### Finding the biaxial strain in the (0001) plane that gives TaReTe2S2 (P3m1) a chosen density

The biaxial strain in the (0001) plane is adjusted until the density of TaReTe2S2 (P3m1) lies within 0.020 g/cm³ of 9.231 g/cm³. Each run uses PBE+D3(BJ) as implemented in GPAW. The available runs cover the settings -1.5, -0.75, 0, +0.75 and +1.5 %. No other setting can be run.

At 0 %, the result is 9.139 g/cm³.

The last result was too low. The correction follows from the fact that stretching a crystal usually lowers its density. The next run was made at −1.5 %. This gave 9.348 g/cm³.

The last two runs suggest, by a linear estimate, a setting of about −0.66 %. The closest available one is −0.75 %. It gives 9.242 g/cm³.

At −0.75 %, the value 9.242 g/cm³ lies within the tolerance. The search ends after three runs.